# Screening of crystals of space group C2/m that contain sulfur for a target density

Using UPET and PET-OMAD-S, the density of 12 crystals of space group C2/m that contain sulfur is calculated one candidate at a time until a value of 6.5 g/cm³ within 0.2 g/cm³ is found.

The mean atomic mass is already known for each candidate and is listed below.

```
candidate     mean atomic mass (u)
CsK2La3S6                     68.3
YTlTeS                       113.2
TiMo2S4                       52.6
K2Ag4S3                       67.3
AlGaS3                        38.6
CsRbCu2S4                     59.2
Pb5Se3S2                     133.7
Pb2SeS                       131.4
Ge4TeSe2S                     76.0
Sb4Te3S3                      96.6
Zn4TeSe2S                     72.4
Ba3Nb4Pb3S16                  73.8
```

For crystals of space group C2/m that contain sulfur, earlier results indicate that the density is mostly higher where the mean atomic mass is higher. Candidates are chosen accordingly.

The density of Ba3Nb4Pb3S16, taken first, comes out as 4.5 g/cm³. A higher mean atomic mass is sought because the last value is too low. The candidate YTlTeS (113.2 u) is taken and gives 6.6 g/cm³. This result is close enough to 6.5 g/cm³, and the crystal is taken as the one sought. In total, two runs were made.